# Tuning the volume per atom of ZrHf2CN (R3m) by biaxial strain in the (0001) plane

Calculations with PBEsol in Quantum ESPRESSO are used to find the biaxial strain in the (0001) plane that brings the volume per atom of ZrHf2CN (R3m) to 14.38 Å³, within 0.02 Å³. Calculations can be done at -1.5, -1, -0.5 and 0 % and at no other setting.

Starting at −1.5 %, the result is 14.08 Å³. It is known that stretching a crystal usually gives it more volume. With the current value too low, the search continues at −0.5 %, which yields 14.28 Å³. By a linear estimate from the last two runs, the target lies at about 0.00 %. The next run is at 0 %, the nearest available setting, and gives 14.38 Å³. With this value the target of 14.38 Å³ is met, and no further run is needed.